# Finding the biaxial strain in the (001) plane that gives WO3 (ReO3 type) a chosen density

For WO3 (ReO3 type), the density should reach 6.351 g/cm³, give or take 0.020 g/cm³. The setting varied is the biaxial strain in the (001) plane, and each run uses PET-OMat-S in UPET 0.3.1. Runs are available only at the following settings: 0, +1, +2 and +3 %.

The first run, at 0 %, gives 6.708 g/cm³.

Going to +1 % is the natural next step, because the value is too high and stretching a crystal usually lowers its density. The run at +1 % gives 6.584 g/cm³.

The last two runs, joined by a straight line, give an estimate of about +2.9 %. The next run therefore goes to +3 %, the nearest available setting, giving 6.344 g/cm³.

That is within the tolerance of the target, so the search ends after three runs in total.